For Bi2Te3 (single layer), the question is what biaxial strain in its plane gives an electron affinity of 4.562 eV, within 0.020 eV. Runs at different settings were calculated in GPAW with MS2. Before these calculations, the crystal structures were relaxed with PBEsol, which is another method. Only a fixed set of settings is available for the runs, namely -1, -0.5, 0, +0.5 and +1 %.

The search starts at −1 %, where the result is 4.238 eV. Since the first result was too low and it came from the setting at the very end of the range, the search had to move in the only direction left. This led to −0.5 %, which gave 4.321 eV. Following a straight line through the last two points, the target should be reached at about +0.95 %. At +1 %, the closest setting available, the result is 4.559 eV. Since this lies within the tolerance, no further runs are needed.